Searching crystals that contain beryllium for a given mean nearest-neighbour distance

Which of 13 crystals that contain beryllium has a mean nearest-neighbour distance of 2.45 Å, within 0.04 Å? I worked through them one at a time with r2SCAN calculations in GPAW 26.7.0.

Here are the candidates with their known mean atomic mass:

| candidate | structure | mean atomic mass (u) |
|---|---|---|
| NaBe2Ge2 | P4/nmm | 37.3 |
| BeH2 | rutile | 3.7 |
| BeF2 | P3_121 | 15.7 |
| Be2CdGe2 | P4/nmm | 55.1 |
| BaBe2As2 | I4/mmm | 61.0 |
| Ba2BeN2 | I4/mmm | 62.3 |
| Sc2BeP2S | P-6m2 | 32.2 |
| Be3InAs2P | P-6m2 | 46.1 |
| BePbS2 | P3m1 | 70.1 |
| BeNi | CsCl type | 33.9 |
| Be2B | antifluorite | 9.6 |
| Ti3Be2Ga | P-3m1 | 38.6 |
| BeHg2Te3 | P3m1 | 132.2 |

I chose the next candidate using a trend from earlier results: for crystals that contain beryllium, a higher mean atomic mass mostly means a larger mean nearest-neighbour distance.

First I calculated Be3InAs2P and got 2.30 Å.

That is too low. The next candidate has a higher mean atomic mass. It is BaBe2As2, at 61.0 u, and it gives 2.55 Å.

The straight line through the last two points hits the target around a mean atomic mass of 55.0 u. Be2CdGe2 is closest among the rest, with 55.1 u, and gives 2.47 Å.

So this crystal is the answer, after three runs.